# A worked search: the band gap of crystals with the zinc-blende structure

Which of 12 crystals with the zinc-blende structure had a band gap of 0.535 eV, within 0.060 eV? To find out, we calculated the band gap of one candidate at a time, using PBE+SOC in VASP. The volume per atom of each candidate was already known from earlier calculations. We listed these values in the table below.

\begin{tabular}{lr}
\hline
candidate & volume per atom (Å³) \\
\hline
InP & 26.4 \\
HfC & 16.0 \\
AlSb & 30.3 \\
AlP & 20.9 \\
InSb & 36.6 \\
SnC & 16.6 \\
GaSb & 30.0 \\
SiGe & 22.1 \\
GaP & 20.9 \\
BP & 11.7 \\
BAs & 14.0 \\
InAs & 29.6 \\
\hline
\end{tabular}

We used a trend seen in earlier results for crystals with the zinc-blende structure: those with a larger volume per atom mostly had a smaller band gap. This guided which candidate we picked.

The search started with InSb. The calculation gave 0.000 eV.

Since the value was too low, the next candidate needed a smaller volume per atom. We took InAs (29.6 Å³), which gave 0.000 eV.

The last value was too low, so we looked for a smaller volume per atom. With 22.1 Å³, SiGe fit, and it gave 0.558 eV.

Its result fell within the tolerance of the target, and we ended the search after three runs.